A target minimum direct gap among crystals that contain tantalum

Which of 12 crystals that contain tantalum has a minimum direct gap of 1.371 eV, within 0.090 eV? To find out, we calculate the minimum direct gap with LDA in GPAW for one candidate after another. All crystal structures were first relaxed with PBE, and the calculations were then done on those structures.

The mean atomic mass of each candidate is already known and is listed below.

| candidate | structure | mean atomic mass (u) |
|---|---|---|
| TaPb2SbS6 | C2/m | 90.95 |
| TaNbH2O6 | R3 | 37.19 |
| Li6TaNbO16 | C2 | 23.81 |
| Ba2TaBiO6 | R-3 | 76.06 |
| TaNb3N4 | Pmm2 | 64.46 |
| NaTaO3 | cubic perovskite | 50.39 |
| TaBiO4 | P-4m2 | 75.65 |
| LiTaO3 | Pnma | 47.18 |
| TaAlO4 | C2/m | 45.32 |
| TaAgO3 | cubic perovskite | 67.36 |
| KLaTaInO6 | P4mm | 56.98 |
| TaPbAsO6 | P312 | 62.12 |

Earlier results for crystals that contain tantalum show that those with a higher mean atomic mass mostly have a smaller minimum direct gap. This guides the choice of the next candidate. The search begins with Li6TaNbO16, and the result is 2.139 eV. The result lies above the target, so the search moves to a higher mean atomic mass. TaNbH2O6, at 37.19 u, gives 2.899 eV. TaNbH2O6 moves the result away from the target, against what its mean atomic mass would suggest. The search continues with this in mind. Since the result exceeds the target, the next choice is TaNb3N4, whose mean atomic mass of 64.46 u is higher. It yields 0.605 eV. From a linear estimate based on the last two results, the target should lie at a mean atomic mass of roughly 55.35 u. We take KLaTaInO6, whose mean atomic mass of 56.98 u is nearest, and get 2.312 eV. The last two results, joined by a straight line, suggest a mean atomic mass of about 61.10 u. Among those left, TaPbAsO6 (62.12 u) is closest. The result is 1.349 eV. That matches the target of 1.371 eV, so this crystal is the one sought.